Formation energy screening across crystals of three elements

Target: formation energy equal to -0.826 eV/atom within 0.100 eV/atom, among 14 crystals of three elements. Method SevenNet-0, code SevenNet 0.13.0, one candidate per run. Known mean nearest-neighbour distances from earlier calculations, per candidate:

| candidate | mean nearest-neighbour distance (Å) |
|---|---|
| Pt2SiGe (Pmn2_1) | 2.4641 |
| SrNbO3 (Pnma) | 2.1744 |
| CoPd3Si8 (Pmmm) | 2.3946 |
| CuAg2Sn (P3m1) | 2.7798 |
| BiAsO4 (P2_1/c) | 1.8275 |
| HfSnS4 (P-4m2) | 2.5489 |
| SrSO3 (P2_1/m) | 1.7619 |
| Li2SeO4 (Cmcm) | 1.7812 |
| Hf2Co12P7 (P-6) | 2.2329 |
| Ni2BrN (P-6m2) | 2.2273 |
| MnCdS2 (P3m1) | 2.4649 |
| Sr4HfO6 (R-3c) | 2.2847 |
| CaSO4 (Cmcm) | 1.6377 |
| YNbO4 (I-4m2) | 2.0414 |

In crystals of three elements, the mean nearest-neighbour distance and formation energy have mostly moved together in earlier results: a larger mean nearest-neighbour distance, a higher formation energy. That is used to pick the next candidate. I started with CaSO4. Result: -2.243 eV/atom. Too low. Moving to a larger mean nearest-neighbour distance, I ran SrNbO3 (mean nearest-neighbour distance 2.1744 Å) and got -2.795 eV/atom. Contrary to the rule of thumb, SrNbO3 lands further from the target, so more than mean nearest-neighbour distance matters. Since the value is too low, a larger mean nearest-neighbour distance is needed. HfSnS4, with 2.5489 Å, gives -0.805 eV/atom. This crystal meets the target within the tolerance. Total: three runs.